Biaxial strain in the (001) plane as a control parameter for the density of Si3N4 (I-43d)

The biaxial strain in the (001) plane at which the density of Si3N4 (I-43d) reaches 3.35 g/cm³, within 0.01 g/cm³, was determined from vdW-DF-C09 calculations performed with SIESTA 5.4.2. The available settings are restricted to 0, +1, +2 and +3 %.

A first run at +3 % gave 3.31 g/cm³.

The value obtained so far was too low. Since stretching a crystal usually lowers its density, the search moved to +1 %, which gave 3.38 g/cm³.

A linear estimate from the previous two runs suggests +1.9 %. Accordingly, +2 % was chosen as the nearest available setting, yielding 3.35 g/cm³.

Agreement within the tolerance was thereby reached after three runs, and the search was ended.